### Pressure as a control parameter for the product of resistivity and mean free path of NbB2 (P6/mmm)

For NbB2 (P6/mmm), the pressure required to bring the product of resistivity and mean free path to 6.034 ×10⁻¹⁶ Ω m², within 0.005 ×10⁻¹⁶ Ω m², was established by a series of PBE calculations with VASP 6.6.1. No runs are possible at settings other than 0, 2.5, 5 and 10 GPa.

A value of 6.046 ×10⁻¹⁶ Ω m² resulted from the initial run at 0 GPa. The first run sat at the edge of the available settings and exceeded the target. The search therefore moved inward to 5 GPa, where the result was 5.974 ×10⁻¹⁶ Ω m². As the results at 0 GPa and 5 GPa enclose the target, the next calculation was carried out at 2.5 GPa, which gave 6.033 ×10⁻¹⁶ Ω m². This is within the tolerance, and the search was therefore ended. Exactly 6.034 ×10⁻¹⁶ Ω m² would be reached at approximately 2.31 GPa, as estimated by interpolation between the runs.